Films with (001) faces screened for a given electron affinity

The task was to find which of 9 films with (001) faces had an electron affinity of 1.4 eV, within 0.2 eV. The electron affinity was calculated with HSE06 in VASP for one candidate at a time. Before these calculations, the structures were relaxed with PBEsol. For each candidate, the band gap was available from previous calculations. These values are listed here.

| candidate | crystal structure | film | band gap (eV) |
|---|---|---|---|
| Zr3S2O4(001) | – | 8 Å, S at the surface | 2.454 |
| NaBH4(001) | P4_2/nmc | 11.6 Å | 6.919 |
| TiGe2O6(001) | C2/c | 7.9 Å | 0.475 |
| KSbO2(001) | C2/c | 11.5 Å | 2.864 |
| KF(001) | rock salt | 10.6 Å | 6.723 |
| AlN(001) | rock salt | 10.1 Å | 4.321 |
| PdRuSi2(001) | P2_1 | 4.7 Å | 0.554 |
| PtSnS(001) | P2_13 | 12.2 Å | 0.366 |
| SiGeSn(001) | C2/m | 5.3 Å, H-capped | 2.046 |

We used a trend seen in earlier results for films with (001) faces: a larger band gap mostly went with a smaller electron affinity. First, TiGe2O6(001) was calculated, giving an electron affinity of 7.2 eV. With the result too high, we chose NaBH4(001), whose band gap of 6.919 eV was larger. Its calculation gave 0.8 eV. A linear estimate based on the last two results gave a band gap of about 6.315 eV. KF(001), with 6.723 eV, came nearest of the candidates left and gave 0.8 eV. Because the last result was too low, AlN(001), with a smaller band gap of 4.321 eV, was calculated next and gave 1.3 eV. This was the crystal we had been looking for, and the search ended there.